This section determines the share of Ga replaced by In at which AlGa3O6 (R3) attains a mean nearest-neighbour distance of 1.973 Å, with a tolerance of 0.005 Å. All runs use SevenNet-l3i5 in SevenNet. Runs are possible at 0, 33.3, 66.7 and 100 % and at no other setting.

The search starts at 100 %, where the value is 2.016 Å.

With the first run at the edge of the range and its value too high, one side of the range is closed. The next run is at 66.7 %. Its value is 1.973 Å.

This value is close enough to the target of 1.973 Å. No further run is needed.